Calculations with PBEsol in Quantum ESPRESSO 7.5 were used to determine at which strain along [001] under uniaxial stress the bulk modulus of PbTiO3 (P4mm) comes to 81.92 GPa, within 2.00 GPa. Runs are available at -4.5, -3, -1.5 and 0 % and at no other settings, which means the setting in question can only be one of these.

The initial run is made at 0 % and gives 73.03 GPa. The first run sat at one end of the available settings, and its value came out too low. That left settings on one side only, so the search moved to -1.5 %, which gave 80.97 GPa. This satisfies the tolerance, and the search is complete.